Single layers: locating a crystal with a chosen ionisation energy

We look among 17 single layers for one with an ionisation energy of 5.9 eV, within 0.1 eV. The ionisation energy is calculated for one candidate at a time, with LDA in GPAW.

The band gap of the candidates, from earlier calculations, is listed below.

<table>
<tr><th>candidate</th><th>band gap (eV)</th></tr>
<tr><td>ZrO2</td><td>4.555</td></tr>
<tr><td>BSb</td><td>0.304</td></tr>
<tr><td>SnTe</td><td>0.471</td></tr>
<tr><td>CrSBr</td><td>0.349</td></tr>
<tr><td>P</td><td>0.559</td></tr>
<tr><td>Cu2WS4</td><td>1.614</td></tr>
<tr><td>PtSe2</td><td>1.335</td></tr>
<tr><td>AlP</td><td>2.263</td></tr>
<tr><td>Sc2Se3</td><td>1.167</td></tr>
<tr><td>Al3BN4</td><td>3.044</td></tr>
<tr><td>LiGaI4</td><td>0.638</td></tr>
<tr><td>Pt2SnSe4S2</td><td>1.664</td></tr>
<tr><td>C</td><td>0.000</td></tr>
<tr><td>GaGeTe</td><td>1.055</td></tr>
<tr><td>Sc2TeSe2</td><td>0.855</td></tr>
<tr><td>Si5C3</td><td>1.383</td></tr>
<tr><td>SnBi2Te4</td><td>0.668</td></tr>
</table>

For single layers, band gap and ionisation energy mostly rise together in earlier results. A larger band gap therefore suggests a higher ionisation energy.

The search begins with BSb, which gives 4.7 eV. Since the value is too low, we try Pt2SnSe4S2. Its band gap of 1.664 eV is larger. The result is 6.1 eV. By a straight line through the last two points, the target lies near a band gap of 1.470 eV. We take Si5C3, with 1.383 eV, and obtain 5.0 eV. A straight line gives about 1.613 eV for the band gap. Among the remaining crystals, Cu2WS4 (1.614 eV) is nearest. The result is 5.9 eV. The tolerance is met. The search is complete after four runs.